# Selecting from crystals that contain zinc by band gap

Calculations with r2SCAN in GPAW are run on 11 crystals that contain zinc in turn. The aim is a band gap of 1.095 eV. The tolerance is 0.060 eV.

For each candidate, the formation energy is already known from earlier calculations. The table shows these values.

```
candidate,structure,formation energy (eV/atom)
ZnCd6Te6Se,Cm,-0.5854
Zn2GeSnAs4,Aem2,-0.2213
ZnCuTeS,R3m,-0.3650
Zn2Ag4Si2S5O3,P1,-0.9678
Zn4SiGeSn2N8,P1,-0.3546
ZnCdSe2,P-4m2,-0.7894
ZnSnSeS,P4/mmm,-0.4141
Zn4SiPb3As8,C2,-0.1514
ZnSnN2,P2_1/c,-0.0264
MgZnCd3Te5,Cm,-0.6573
Zn2SiSnAs4,Ama2,-0.2157
```

Earlier results for crystals that contain zinc show that those with a higher formation energy mostly have a smaller band gap. This guides the choice of candidates.

The search begins with Zn4SiPb3As8, which gives a band gap of 0.000 eV.

Since the value is too low, the next crystal needs a lower formation energy. MgZnCd3Te5 has a formation energy of −0.6573 eV/atom. Its calculated value is 1.547 eV.

The last two results define a straight line in formation energy. This line meets the target near −0.5095 eV/atom. ZnCd6Te6Se is nearest to that, at −0.5854 eV/atom, and gives 1.104 eV.

The sought crystal has been found. No further candidates are checked.